Here we look for a biaxial strain in its plane that brings the minimum direct gap of Al5InTe3Se3 (single layer) to 2.024 eV. The tolerance is 0.020 eV. The runs use r2SCAN in VASP. Only a fixed set of settings can be run: 0, +1, +2 and +4 %.

The first run, at 0 %, gives 2.114 eV.

The first run sat at one end of the settings, and the value was too high. There is nowhere to go but the other way. So the next run uses +1 %, which gives 2.032 eV. That falls within the tolerance. We are done after two runs.